Calculations with PBEsol in SIESTA were used to locate the strain along [100] under uniaxial stress at which the minimum direct gap of Ga3AsP2 (P-4m2) came to 1.208 eV, within 0.010 eV. Only the settings 0, +0.75, +1.5 and +2.25 % were available for the calculations.

We started at +0.75 % and obtained 1.286 eV. The result exceeded the target. Since one run could not indicate the direction, a further run followed at 0 %, which gave 1.360 eV. A straight line through the last two runs reached the target at about +1.54 %. The nearest available setting, +1.5 %, gave 1.201 eV. This value fell within the tolerance, so the search was concluded after three runs.